The question is this. At which biaxial strain in the (0001) plane does the in-plane stress of ScAlO3 (R3c) reach −4.5 GPa, within 0.8 GPa? Calculations with PBEsol in VASP will answer it. Runs are possible at -1.6, -0.8, +0.8 and +1.6 %, and at no other setting.

A first calculation at −1.6 % yields −8.1 GPa. So far the result is too low. It is known that more stretching needs more tensile stress. The search therefore moves to +0.8 %. The value there is 3.8 GPa. Drawing a straight line through the last two points, we expect the target near −0.87 %. The run at −0.8 %, the nearest setting, gives −3.9 GPa. The target of −4.5 GPa is thus met. The search required three runs.